### Screening point defects in crystals that contain aluminium for a target maximum gap near the Fermi level

A search was undertaken among 11 point defects in crystals that contain aluminium for a maximum gap near the Fermi level of 1.449 eV, within 0.050 eV. Candidates are treated individually, with PBE in CP2K.

The candidates and their distances to the site's neighbours, as known from earlier calculations, are summarised below.

```
candidate   crystal structure                      defect  mean distance to neighbours (Å)
AlAs              zinc blende  In-doped, cell of 54 atoms                            2.629
AlP                  wurtzite                    5.56% Sn                            2.602
Al2Ga2InP5               Imm2                      25% Si                            2.318
ScAlGa2N4               P-42m  Si-doped, cell of 32 atoms                            1.798
Sc3Al2N5                 R-3m                    11.1% Hf                            2.194
Al3In2Sb5                 R3m                    7.14% Si                            2.662
AlGa4As2P3               Imm2                    12.5% Ge                            2.478
ScAlCu2O4                P2/m                    12.5% Cd                            2.156
AlAgO2                   R-3m  Mg-doped, cell of 28 atoms                            2.078
Al4Sb3As                 Amm2  Pb-doped, cell of 32 atoms                            2.914
Al2InAsP2                Imm2  Sn-doped, cell of 30 atoms                            2.680
```

The choice among the candidates draws on earlier results for point defects in crystals that contain aluminium, in which those with a larger distance to the site's neighbours mostly have a smaller maximum gap near the Fermi level. The first candidate is ScAlCu2O4 with 12.5% Cd, whose maximum gap near the Fermi level comes out as 1.142 eV. As the value is too low, the search moved to a smaller distance to the site's neighbours, taking Mg-doped AlAgO2 (2.078 Å). The outcome was 1.455 eV. This crystal meets the requirement, and the search is accordingly closed.